## Which of the crystals of space group R3m reaches a given mean nearest-neighbour distance

This section searches 11 crystals of space group R3m for a mean nearest-neighbour distance of 2.605 Å within 0.030 Å. Each candidate is calculated in turn with PBEsol in VASP 6.6.1. The table below lists the known mean atomic mass of every candidate.

```
candidate,mean atomic mass (u)
Cs2ZnSeSO6,48.93
CdNiTeSe,94.42
Be2Cd5S7,57.46
Na2Zr3Cl8,46.40
SrZnTeSe,89.89
Hg4SnTeS4,117.69
TiTaCN,63.71
AuSbAsBr,118.39
ScAgSe2,77.69
TiGe2SnO6,40.78
Tl3SbO3,111.84
```

Earlier results establish a rule that holds for crystals of space group R3m: the mean atomic mass and the mean nearest-neighbour distance mostly rise together. This rule steers the search.

We calculate SrZnTeSe first and obtain 2.865 Å. The result is too high. A lower mean atomic mass points to TiTaCN, with 63.71 u, and the calculation gives 2.150 Å. A straight line through the last two results puts the target at a mean atomic mass of about 80.37 u. Of the remaining candidates, ScAgSe2 comes closest, with 77.69 u, and gives 2.593 Å. This crystal is the one the search looks for, so it ends here.